## Matching a given minimum direct gap among crystals that contain tungsten

Calculations with TPSS in VASP are used to identify, among 14 crystals that contain tungsten, a crystal with a minimum direct gap of 1.189 eV, within 0.040 eV. Candidates are taken one at a time. Before these calculations, the structures had been relaxed with PBE+D3(BJ). The table below lists each candidate together with its mean atomic mass, which is already known.

| candidate | structure | mean atomic mass (u) |
|---|---|---|
| CrWO6 | Pm | 41 |
| WSe2 | P6_3/mmc | 114 |
| WTeSe | P-6m2 | 130 |
| W2SeS3 | P2_1/m | 90 |
| WSeS | P6_3mc | 98 |
| W3MoSe8 | Imm2 | 107 |
| WMoS4 | P-6m2 | 68 |
| WSeS | R3m | 98 |
| WSeS | P-6m2 | 98 |
| WMoTe4 | P-6m2 | 132 |
| WS2 | R3m | 83 |
| WMoSe4 | P-6m2 | 99 |
| WSeS | Cm | 98 |
| WSeS | C2/m | 98 |

Earlier results for crystals that contain tungsten show that a higher mean atomic mass mostly goes with a smaller minimum direct gap. This tendency guided the choice of candidates.

The search begins with WTeSe, which gives 0.724 eV. The value falls short of the target. The next candidate therefore has a lower mean atomic mass: W3MoSe8, at 107 u, which gives 1.213 eV. Its value lies within the tolerance, and it is thus the crystal sought.